The minimum direct gap of Mo4Te3S5 (Pm) as a function of strain along [010] under uniaxial stress: locating the target

For Mo4Te3S5 (Pm), we are looking for the strain along [010] under uniaxial stress that gives a minimum direct gap of 0.99 eV within 0.01 eV. Each run is a PBE+D3(BJ) calculation in VASP. Only 0, +1, +2 and +3 % are open to us as settings for the runs.

First up is the run at 0 %, which gives 1.05 eV.
A value that is too high from the very end of the range narrows things down to one side. Our next run therefore used +2 %, and it returned 0.94 eV.
A straight line through the last two runs reaches the target at about +1.1 %. The nearest setting we can use is +1 %, which gives 0.99 eV.
That does it. At +1 % the result is 0.99 eV, which meets the target of 0.99 eV, after three runs in total.